We search for the biaxial strain in the (001) plane that brings the mean nearest-neighbour distance of Ru3PbO8 (Cmmm) to 1.9847 Å, allowing 0.0008 Å, using PBE in VASP. The available runs cover -1.5, -1, -0.5 and 0 % and no other settings.

Starting from -0.5 %, the calculation returns 1.9829 Å.

The current result is too low, and stretching a crystal usually moves its atoms apart. The search accordingly continues with 0 % and obtains 1.9869 Å.

Between the neighbouring settings -0.5 % and 0 %, the result passes 1.9847 Å, but neither setting lands within the tolerance. The best available is -0.5 %, which gives 1.9829 Å. Interpolating linearly between the two results gives an estimate of about -0.28 %.